Task: find the biaxial strain in the (100) plane at which the density of ZnCu2GeSe4 (I-4) reaches 6.061 g/cm³, within 0.010 g/cm³. Calculations with LDA in the unnamed plane-wave code answer this. The available settings are limited to -4.5, -3, -1.5 and 0 %. No other values can be run.

At 0 %, the result is 5.828 g/cm³. The current value is too low, and stretching a crystal usually lowers its density. The search therefore moves to −3 %. The result there is 5.974 g/cm³. From a straight line through the last two points, the target lies near −4.8 %. At −4.5 %, the nearest setting, the result is 6.054 g/cm³. The target is met within the tolerance, which ends the search.

The following table summarizes each run in the sequence in which it was carried out.

| strain (%) | density (g/cm³) |
|---|---|
| 0 | 5.828 |
| −3 | 5.974 |
| −4.5 | 6.054 |